We seek the strain along [001] under uniaxial stress at which WMo3Se4S4 (Cm) has a mean nearest-neighbour distance of 2.4482 Å, to within 0.0005 Å, and determine it with PBE+D3(BJ) calculations in the unnamed plane-wave code. Calculations are available only at the following settings: 0, +1.5, +3 and +4.5 %.

The search starts at 0 %, where the calculation gives 2.4404 Å. It helps here to recall that stretching a crystal usually moves its atoms apart. The value obtained so far is too low, so the next run uses +1.5 %, on the side this indicates, and yields 2.4454 Å. A linear estimate from the last two runs places the target near +2.3 %. We take the nearest available setting, +3 %, and obtain 2.4481 Å. With this result inside the tolerance, the search is complete. It took three runs.